## Finding the share of Ag replaced by Ni that gives AlAg (R-3m) a target lattice parameter c

At which share of Ag replaced by Ni does the lattice parameter c of AlAg (R-3m) come to 11.772 Å, within 0.080 Å? We answer this with calculations using PBE in VASP 6.6.1. We restrict the calculations to the settings 0, 25, 50, 75 and 100 %, since the setup admits no others.

We start at 25 % and obtain 13.096 Å. The result exceeds the target. We test 75 % to learn which way the value moves and get 12.162 Å.

Drawing a straight line through the last two results, we expect the target at about 96 %. The run at 100 %, the nearest setting, yields 11.725 Å. That meets the tolerance, so no further run is needed.